The task is to find a crystal with a formation energy of -0.2231 eV/atom, within 0.0300 eV/atom, among 13 crystals that contain phosphorus. The formation energy of each candidate is computed separately with PBE in the unnamed plane-wave code.

Values of volume per atom for the candidates, known from earlier calculations, are given in the table.

| candidate | structure | volume per atom (Å³) |
|---|---|---|
| Mg3As2P4 | P-43m | 22.9 |
| Nb2AsP | Imm2 | 16.9 |
| In2AsP | Cm | 28.0 |
| Al7As6P | R3m | 23.1 |
| Ru2SbP | Pmn2_1 | 15.9 |
| InBSbP | R3m | 22.3 |
| Ga4SbAs2P | Pmm2 | 24.4 |
| Al2Ga3InP6 | P1 | 21.7 |
| Al2GaIn3As3P3 | P31m | 24.9 |
| ZnPbSbP | I2_12_12_1 | 29.1 |
| Ga6AsP5 | Cm | 21.5 |
| Al2B2AsPN2 | P3m1 | 12.1 |
| Ti2NbMn3P6 | P-31m | 14.5 |

For crystals that contain phosphorus, earlier results indicate that the formation energy is mostly higher where the volume per atom is larger. The choice of candidates follows this trend.

1. We begin with Ga4SbAs2P and obtain -0.2948 eV/atom.
2. The result is below target, so a larger volume per atom is called for. Al2GaIn3As3P3 has 24.9 Å³ and comes out at -0.3119 eV/atom.
3. The rule of thumb fails for Al2GaIn3As3P3: its result is further from the target. The volume per atom does not account for everything, so the search goes on. To bring the value up, In2AsP is taken next, with a larger volume per atom of 28.0 Å³. It gives -0.2376 eV/atom.

The search therefore ends with this crystal.